**Setting the strain normal to the plane of W4TeSe7 (Cm) by adjusting the biaxial strain in the (100) plane**

This page records a search for the biaxial strain in the (100) plane at which the strain normal to the plane of W4TeSe7 (Cm) comes to -1.15 %, with a tolerance of 0.10 %. All runs use PET-OMat-S+D3(BJ) in UPET 0.3.1. Only the settings -2.4, -1.2, +1.2 and +2.4 % are available for runs.

A first calculation at +1.2 % yields -0.62 %. The value so far is too high. Since a crystal that is stretched in a plane usually gets thinner across it, the next run moves to +2.4 %, which gives -1.15 %. The result lies within the tolerance, which ends the search after two runs.